Screening of crystals of four elements with respect to formation energy

For a set of 11 crystals of four elements, a candidate with a formation energy of -1.716 eV/atom, within 0.080 eV/atom, was sought. The calculations were performed with the unnamed code and PBEsol, one candidate at a time.

For each candidate, the mean atomic mass is already known and is given in the table below.

| candidate | structure | mean atomic mass (u) |
|---|---|---|
| Al2InB3Sb6 | Cm | 77.65 |
| In6SbAs4P | P3m1 | 95.11 |
| YAlGa2O6 | Cm | 35.13 |
| AuCSN | R3m | 63.76 |
| ZrHfTi2N2 | Amm2 | 65.58 |
| SiSn2PbO8 | Cmmm | 50.06 |
| AgAuPdSn2 | P3m1 | 129.74 |
| BeCd4Te4Se | R3m | 104.80 |
| InAuPdSb | P3m1 | 134.99 |
| AlGaCu2O4 | P2/c | 35.97 |
| Hf4In2BO | P-3m1 | 121.30 |

Candidates were selected with the help of earlier results for crystals of four elements, which show that a higher mean atomic mass mostly coincides with a higher formation energy. The search was started with ZrHfTi2N2, giving -1.399 eV/atom. As the value was too high, SiSn2PbO8 was taken next because of its lower mean atomic mass of 50.06 u. A value of -1.703 eV/atom was obtained. The target is met by SiSn2PbO8, with a value of -1.703 eV/atom, after two runs.